Finding a crystal with a set band gap among crystals that contain copper

Among 8 crystals that contain copper, we look for one with a band gap of 0.6 eV, within 0.1 eV. The band gap is calculated with r2SCAN in GPAW for one candidate after another. The crystal structures used here had been relaxed beforehand with r2SCAN+D3(BJ).

The following table gives the mean atomic mass of all candidates, known before the search begins.

\begin{tabular}{lr}
\hline
candidate & mean atomic mass (u) \\
\hline
InCuI4 (C2/m) & 114.33 \\
CuPbH12N2O6 (P-1) & 18.49 \\
CuSiH12N2O6 (P-1) & 10.35 \\
InCuCl4 (C2/m) & 53.36 \\
CuBiSCl2 (Cmcm) & 75.10 \\
CuSnH12N2O6 (P-1) & 14.47 \\
InCuBr4 (C2/m) & 83.00 \\
CuGeH12N2O6 (P-1) & 12.38 \\
\hline
\end{tabular}

Among crystals that contain copper, a higher mean atomic mass has mostly gone together with a smaller band gap in earlier results, and this guides our choice.

First we calculate CuPbH12N2O6 and find 1.5 eV.

The result is above the target. We therefore try InCuBr4, with a higher mean atomic mass of 83.00 u, and obtain 0.7 eV.

This value is within the tolerance, so this crystal is the one we wanted.